The question here is which biaxial strain in the (010) plane sets the density of states near the Fermi level of NbV (Cmmm) to 1.597 states/eV per atom, within 0.020 states/eV per atom, and we answer it with LAK calculations in VASP. Calculations are possible at -2.4, -1.2, 0, +1.2 and +2.4 % and at no intermediate or further settings.

Our first run uses 0 % and returns 1.510 states/eV per atom. The result falls short of the target, but one run alone does not indicate the direction. A second run at +1.2 % gives 1.607 states/eV per atom. This lies within the tolerance of the target, so the search ends. Between the runs, the value of exactly 1.597 states/eV per atom corresponds to about +1.08 %.